We calculate the shear modulus of 11 crystals of space group P-3m1 one after the other with PET-OMAD-S in UPET, until a value lies within 5.0 GPa of 220.8 GPa. For each candidate, the mean nearest-neighbour distance is known from earlier calculations:

| candidate | mean nearest-neighbour distance (Å) |
|---|---|
| Ca2MgSe3 | 2.8387 |
| V4AsPC2 | 2.1500 |
| Mg2AlGaAu4 | 2.6908 |
| Ba2SrHg3 | 3.4516 |
| Ta3WN4 | 2.1959 |
| PdPtTe2 | 2.7885 |
| NbAl2Ru3 | 2.5997 |
| Ga3NiRu2 | 2.5305 |
| Sr2CaBi2 | 3.3246 |
| CdPb2Se3 | 2.9350 |
| Y3Ag2Ir | 2.9919 |

The search draws on a trend seen earlier for crystals of space group P-3m1: a larger mean nearest-neighbour distance mostly comes with a lower shear modulus.

1. For Ca2MgSe3, the first candidate, the shear modulus comes out at 33.5 GPa.
2. Since the value is below the target, the next candidate has a smaller mean nearest-neighbour distance: Ta3WN4 at 2.1959 Å, giving 218.3 GPa.

This crystal meets the target of 220.8 GPa, and the search stops here.